Search for a given density among crystals of the CdI2 type

The aim is to identify, among 15 crystals of the CdI2 type, a crystal whose density is 16.2 g/cm³ within 0.2 g/cm³. Calculations with PBEsol+D3(BJ) in GPAW 26.7.0 are performed on one candidate at a time.

The candidates and their known values of the mean atomic mass are presented in the following table.

| candidate | mean atomic mass (u) |
|---|---|
| Ta2N | 125 |
| ZrSe2 | 83 |
| PdTe2 | 121 |
| ZrS2 | 52 |
| Ti2O | 37 |
| PtS2 | 86 |
| GeI2 | 109 |
| HfS2 | 81 |
| TiTe2 | 101 |
| BaSi2 | 64 |
| MgBr2 | 61 |
| TaS2 | 82 |
| CdO2 | 48 |
| PtSe2 | 118 |
| SnS2 | 61 |

The choice of candidates rests on earlier findings for crystals of the CdI2 type, according to which their mean atomic masses and densities mostly increase together.

The first candidate is Ti2O, and its density comes out at 5.3 g/cm³.

This result is too low, so a crystal with a higher mean atomic mass is taken next: Ta2N, whose mean atomic mass is 125 u. It gives 16.1 g/cm³.

This crystal is therefore the one sought, and the search concludes.